Which of 10 films that contain zinc has a band gap of 0.6 eV, within 0.1 eV? The band gap is calculated with PBEsol in GPAW 26.7.0, one candidate at a time. For each candidate, the mean nearest-neighbour distance is known from earlier calculations:

| candidate | crystal structure | film | mean nearest-neighbour distance (Å) |
|---|---|---|---|
| Zn2TeS(11-20) | R3m | 6.1 Å | 2.35 |
| ZnCdTeSe(11-20) | R3m | 4.3 Å | 2.47 |
| Zn2HgSeS2(100) | Imm2 | 7.9 Å | 2.34 |
| ZnRu2Si(110) | P4/mmm | 4.1 Å | 2.49 |
| BaZnAsF(100) | P4/nmm | 6.3 Å | 2.50 |
| Zn2CdHgS4(010) | Cm | 5.9 Å | 2.32 |
| CaZn2Ge2(100) | P4/nmm | 4.2 Å | 2.63 |
| Mg2ZnSnO4(110) | – | 8 Å, Sn at the surface | 2.10 |
| ZnAlCu3(001) | – | 8 Å, Zn at the surface | 2.46 |
| ZnHgS2(11-20) | R3m | 4.0 Å | 2.31 |

Earlier data on films that contain zinc show that the band gap is mostly smaller where the mean nearest-neighbour distance is larger. This holds for films that contain zinc and directs the search.

A first calculation for Mg2ZnSnO4(110) yields 1.8 eV.

The target lies below this value, so ZnHgS2(11-20), at a larger mean nearest-neighbour distance of 2.31 Å, is calculated next: 1.9 eV.

Contrary to the rule, ZnHgS2(11-20) leads away from the target. The mean nearest-neighbour distance alone does not decide the outcome, and the search continues. Since the value is above the target, BaZnAsF(100) is chosen for its larger mean nearest-neighbour distance of 2.50 Å. Its result is 0.6 eV.

This crystal meets the target of 0.6 eV, so the search stops here.